Searching crystals with the spinel structure for a chosen volume per atom

We looked among 8 crystals with the spinel structure for one whose volume per atom came to 9.151 Å³, within 0.500 Å³, calculating one candidate after another with LDA in GPAW 26.7.0.

Each candidate's mean atomic mass was already available and is listed below.

```
candidate  mean atomic mass (u)
ZnAl2O4                   26.19
MgSc2S4                   34.64
Y2CdSe4                   86.59
Mg2TiO4                   22.92
Al2CoO4                   25.27
Ga2CdS4                   54.30
Co2PdS4                   50.36
Mg2SnO4                   33.05
```

Among crystals with the spinel structure, a higher mean atomic mass had mostly gone together with a larger volume per atom in earlier results. The search made use of this.

Mg2SnO4 was calculated first. Its volume per atom came to 10.879 Å³. Since the value was above the target, Al2CoO4 was tried next, with a lower mean atomic mass of 25.27 u. The result was 9.215 Å³. This crystal met the target, and the search ended there.